Finding the pressure that gives SiGeO4 (Cmmm) the density we want

We want the pressure at which the density of SiGeO4 (Cmmm) reaches 5.139 g/cm³, within 0.005 g/cm³, and we find it with rigid-ion Morse calculations in LAMMPS. The runs are limited to 0, 1.5, 3 and 6 GPa, and nothing in between.

Running first at 6 GPa, we get 5.242 g/cm³. Right now we are too high. Here the physics helps: pressure raises the density. That points us to 3 GPa, which gives 5.192 g/cm³. A straight line through our last two results says about -0.2 GPa. We pick 0 GPa, the setting nearest to it, and get 5.140 g/cm³. We now hit 5.139 g/cm³ within the tolerance, which finishes the search after three runs.